We look for a crystal with a mean nearest-neighbour distance of 2.02 Å, within 0.03 Å, among 12 crystals that contain antimony. Each candidate is calculated separately with PW91, using SIESTA. The following table lists the candidates together with their known mean atomic mass.

| candidate | mean atomic mass (u) |
|---|---|
| AlRuSb2O6 (C2/m) | 46.8 |
| CdSiSbN (P3m1) | 69.1 |
| AlGaBiSb (P3m1) | 106.9 |
| In3SbAsP (Pm) | 95.4 |
| AlSb (zinc blende) | 74.4 |
| Li2Sb2SeS3 (Pm) | 54.1 |
| GaIn3Sb3As (Pmm2) | 106.8 |
| Y2TaSbO8 (P2) | 50.7 |
| AlGaTlSb3 (Imm2) | 111.1 |
| In2SbP (R3m) | 95.6 |
| AlIn2SbN4 (I-4) | 54.3 |
| GaIn2Sb2P (P3m1) | 95.6 |

Previous work on crystals that contain antimony indicates that a higher mean atomic mass usually accompanies a larger mean nearest-neighbour distance. This relation helps decide which candidate to try next.

For GaIn2Sb2P, the first candidate, the result is 2.66 Å.

As the result exceeds the target, we turn to a crystal with a lower mean atomic mass, namely AlRuSb2O6 (46.8 u), which yields 1.98 Å.

A straight line through the last two results puts the target at a mean atomic mass of about 49.7 u. Of the candidates left, Y2TaSbO8 (50.7 u) comes nearest, and it gave 2.02 Å.

That value is close enough to the target of 2.02 Å, so this crystal is the one sought.